This section determines the biaxial strain in the (0001) plane at which Zn3TlAs2P (P-6m2) has a volume per atom of 21.78 Å³, to within 0.03 Å³, using r2SCAN calculations in VASP 6.6.1. Only a fixed set of settings could be run, namely -1, -0.5, 0, +0.5 and +1 %.

My first calculation was made at 0 % and gave 21.67 Å³. The last result was too low, and because stretching a crystal usually gives it more volume, the following run used +0.5 %. It returned 21.80 Å³. Since this value lies within the tolerance, no further runs were needed, and the search took two runs in total. An interpolation between the runs places the exact value of 21.78 Å³ at about +0.423 %.